Calculations with HSE06@PBE in GPAW are used to find the pressure at which Mg2GeO4 (spinel) has a minimum direct gap of 5.392 eV, to within 0.020 eV. All structures used here had first been relaxed with PBEsol. At settings other than 0, 3, 6 and 9 GPa, no runs could be done.

The first run, at 0 GPa, gives 5.136 eV. With the first run at the limit of the range and its value too low, only the settings on the far side were left to try. 6 GPa came next and gave 5.402 eV. With 5.402 eV at 6 GPa, the target is met after two runs.